**Which share of Te replaced by Se gives InSbTe3 (single layer) the wanted mean nearest-neighbour distance**

To find the share of Te replaced by Se at which the mean nearest-neighbour distance of InSbTe3 (single layer) is 2.7892 Å, within 0.0100 Å, I ran a series of calculations with LDA in CP2K. Bear in mind that the calculations can be set up at 0, 33.3, 50, 83.3 and 100 % and at no other settings.

The first run, at 33.3 %, gave 2.8222 Å. Since the result was too high and one point alone gives no direction, I added a run at 50 %, which came out at 2.7842 Å. Since this lies within the tolerance, the search was complete after two runs.